Which pressure gives Pb6SeS5 (C2/m) a volume per atom of 24.42 Å³, within 0.10 Å³? Runs with PBE in VASP are used to find it. Runs are available only at 0, 2, 4 and 8 GPa.

The first setting is 0 GPa. It gives 27.41 Å³. So far the result is too high. Because pressure lowers the volume per atom, the search moved to 2 GPa. That run gave 26.48 Å³. The last two runs, joined by a straight line, point to about 6.4 GPa. The next run is at 8 GPa, the nearest setting. It gives 24.42 Å³. The target of 24.42 Å³ is reached within the tolerance. The search ends here after three runs.